At what biaxial strain in the (0001) plane is the minimum direct gap of Ga3InSe3S (P3m1) equal to 0.7 eV, within 0.1 eV? We settle this with MS2 calculations in GPAW. The crystal structures had been relaxed beforehand, using r2SCAN+D3(BJ). Keep in mind that the runs are limited to -1, 0, +1 and +2 %.

We start at -1 % and get 1.3 eV. We started at the edge of the range and landed too high. From here the search can only go one way, so we try +1 %. This gives 0.9 eV.

The last two runs, joined by a straight line, point to roughly +2.0 %. We take +2 %, the nearest option, which gives 0.7 eV. That is within the tolerance, so the search ends here after three runs.